At what biaxial strain in the (0001) plane does the volume per atom of Ti4Co7Si3Ge3 (R3m) reach 12.60 Å³, within 0.03 Å³? Calculations with PET-OMat-S in UPET answer this. Only -3, -2, -1 and 0 % are open to calculation.

Start at −2 %. This gives 12.43 Å³. So far the result is too low. We know that stretching a crystal usually gives it more volume. That points to −1 %, which gives 12.61 Å³. The target is 12.60 Å³, and this result lies within the tolerance. We stop here. An interpolation between runs puts exactly 12.60 Å³ at about −1.06 %.